Biaxial strain in the (001) plane needed for a given mean nearest-neighbour distance in SiGe2SnO8 (Pmmm)

The aim is to find the biaxial strain in the (001) plane at which SiGe2SnO8 (Pmmm) has a mean nearest-neighbour distance of 1.867 Å, within 0.002 Å. Method: MACE-MPA-0 in MACE. The available settings are -1.5, -0.75, 0, +0.75 and +1.5 %, and no others can be run.

The first run, at 0 %, gives 1.889 Å. The value so far is too high. Since stretching a crystal usually moves its atoms apart, the next setting is -0.75 %. It gives 1.878 Å. A linear estimate from the last two runs puts the target near -1.50 %. The closest setting, -1.5 %, gives 1.866 Å. The result lies within the tolerance, so no further run is needed.

The table gives every run from this text in the order it was made.

```
strain (%)  mean nearest-neighbour distance (Å)
0                                         1.889
-0.75                                     1.878
-1.5                                      1.866
```